### Which value of the strain along [100] under uniaxial stress brings Ge4PbO9 (C2) to the wanted minimum direct gap

My goal was a minimum direct gap of 3.950 eV for Ge4PbO9 (C2), within 0.007 eV, by adjusting the strain along [100] under uniaxial stress. I did the calculations in VASP 6.6.1 at the OFR2 level. All structures had been relaxed with r2SCAN first, and I used them as they were. Any run I do has to be at one of 0, +1.2, +2.4 and +3.6 %, as no other settings are possible.

My first run, at +1.2 %, gave 3.917 eV. The value was below the target. Since a single run doesn't show the direction, I made a second one at +2.4 %, which gave 3.874 eV.

The last two runs, joined by a straight line, point to about +0.3 %. I went with 0 %, the closest I could do, which gave 3.950 eV. Close enough to the target, so I stopped here.